## Searching crystals of two elements for a target minimum direct gap

Among 12 crystals of two elements, we search for one whose minimum direct gap is 2.2 eV within 0.2 eV. The candidates are calculated one by one with LDA, using VASP. Structural relaxation was done beforehand with PBE. Each candidate's mean atomic mass is already available and is shown in the table.

| candidate | structure | mean atomic mass (u) |
|---|---|---|
| SiC | P3m1 | 20.05 |
| TiO2 | Pnma | 26.62 |
| CaF2 | Pnma | 26.02 |
| AlN | zinc blende | 20.49 |
| Si5Ge | Imm2 | 35.51 |
| TiO2 | P3_121 | 26.62 |
| HfC | P6_3mc | 95.25 |
| ZnSe2 | Pa-3 | 74.44 |
| Y2O3 | P-3m1 | 45.16 |
| Ge3N4 | Fd-3m | 39.13 |
| La2O3 | Pnma | 65.16 |
| CO2 | P4_12_12 | 14.67 |

In crystals of two elements, as earlier results show, the minimum direct gap mostly decreases as the mean atomic mass becomes higher. This served as our guide in the search. The first candidate is Y2O3, and its minimum direct gap comes out as 4.3 eV. To bring the value down, we take ZnSe2, which has a higher mean atomic mass (74.44 u). This gives 0.8 eV. The next candidate is chosen with a straight line through the last two results, which meets the target at a mean atomic mass of about 62.73 u. This is closest to La2O3 (65.16 u), which gives 2.7 eV. After three runs, the search ends without a match. The results so far and the rule that guided the search both point to a wanted crystal with a mean atomic mass between 65.16 u and 74.44 u, but none of the candidates not yet tried falls in that range. The closest result was that of La2O3, at 2.7 eV.